# Searching crystals of space group Amm2 that contain platinum for a given longitudinal speed of sound

To find which of 11 crystals of space group Amm2 that contain platinum reaches a longitudinal speed of sound of 5.11 km/s (within 0.06 km/s), I calculated candidates one after the other using PET-OMat-S in UPET 0.3.1. The table gives the mean atomic mass, known beforehand, for each candidate.

| candidate | mean atomic mass (u) |
|---|---|
| Al5CoPt3Ru | 88.02 |
| Pd2Pt4Ge3 | 134.56 |
| Al5CoNi2PtRu | 60.74 |
| NiPd3Pt2Si3 | 94.71 |
| Pd5PtGe3 | 105.01 |
| Fe2NiCu4Pt | 77.46 |
| La2AuPt | 167.47 |
| Fe4NiCu2Pt | 75.53 |
| TiAl2CoPt2 | 91.82 |
| Al3NiCuPt | 66.38 |
| PtIrRuMo3 | 129.37 |

The guide here was a trend from earlier results for crystals of space group Amm2 that contain platinum, in which a higher mean atomic mass mostly comes with a lower longitudinal speed of sound.

1. Starting with NiPd3Pt2Si3, I got a longitudinal speed of sound of 4.40 km/s.
2. To bring the value up, I chose Al5CoNi2PtRu, with a lower mean atomic mass of 60.74 u, and it gave 5.82 km/s.
3. A linear estimate from the last two results gives a mean atomic mass of about 77.72 u. The nearest candidate still left was Fe2NiCu4Pt (77.46 u), which gave 4.72 km/s.
4. A straight line through the last two results puts the target at a mean atomic mass of about 71.53 u. Of the candidates left, Fe4NiCu2Pt comes nearest (75.53 u), and it gave 4.96 km/s.
5. With the result too low, Al3NiCuPt came next because of its lower mean atomic mass (66.38 u). It gave 5.15 km/s.

This one fits, and the search ended after five runs.